**Search over biaxial strain in the (001) plane for the density of GaP (zinc blende)**

The question is which biaxial strain in the (001) plane brings the density of GaP (zinc blende) to 4.066 g/cm³, within 0.010 g/cm³. It is answered with PBEsol in VASP. Values are available at -2.4, -1.2, 0, +1.2 and +2.4 %. Other settings have no entries.

The first run, at 0 %, gives 4.165 g/cm³.
So far the result is too high. We know that stretching a crystal usually lowers its density. This points to +1.2 %, which gives 4.112 g/cm³.
By a straight line through the last two points, the target lies at about +2.2 %. Nearest setting: +2.4 %. Result: 4.061 g/cm³.
The target is met within the tolerance. The search ends after three runs.